The question is this. Which of 9 films that contain mercury has an electron affinity of 4.35 eV, within 0.04 eV? The electron affinity is calculated for one candidate at a time, with HSE06 in the unnamed plane-wave code. For each candidate, the band gap has already been calculated. We collect these values here.

| candidate | crystal structure | film | band gap (eV) |
|---|---|---|---|
| ZnHgSe2(100) | Pna2_1 | 10.7 Å | 1.671 |
| Mg2Zn2HgSe5(100) | I-4m2 | 4.1 Å | 2.685 |
| ZnCd2Hg2S5(010) | Cm | 4.1 Å | 2.711 |
| AlAgHg2S4(100) | I-42m | 8.6 Å | 2.460 |
| HgZnTe2(110) | I-42d | 13.4 Å | 1.590 |
| MgHgTe2(110) | I-42d | 13.7 Å | 2.013 |
| MgZn2Hg2Te5(100) | I-4m2 | 4.5 Å | 2.240 |
| MgHgS2(010) | Cm | 10.3 Å | 2.625 |
| Mg2CdHgTe4(11-20) | P3m1 | 4.6 Å | 3.002 |

We draw on earlier results for films that contain mercury. In these, a larger band gap usually comes with a smaller electron affinity. The search is guided accordingly. A first calculation, for Mg2CdHgTe4(11-20), gives an electron affinity of 3.06 eV. The result lies below the target. We therefore turn to a crystal with a smaller band gap: ZnHgSe2(100), at 1.671 eV. Its value is 4.37 eV. This meets the target. The value for ZnHgSe2(100) is 4.37 eV, close enough to 4.35 eV. The search took two runs.